The task was to find the pressure that brought the Debye temperature of In2Au (antifluorite) to 176.7 K, within 0.4 K. Each run was a PBEsol calculation done in Quantum ESPRESSO. We could only run calculations at 0, 1, 2, 3 and 4 GPa, so we limited the search to these settings.

At 2 GPa, the first calculation gave 179.1 K. Too high. One run did not tell us the direction, so we made a second one at 0 GPa and got 174.5 K. We drew a straight line through the last two results. It crossed the target at about 1.0 GPa, so we ran the nearest available setting, 1 GPa, and got 176.9 K. That result fell within the tolerance of the target, and we ended the search after three runs.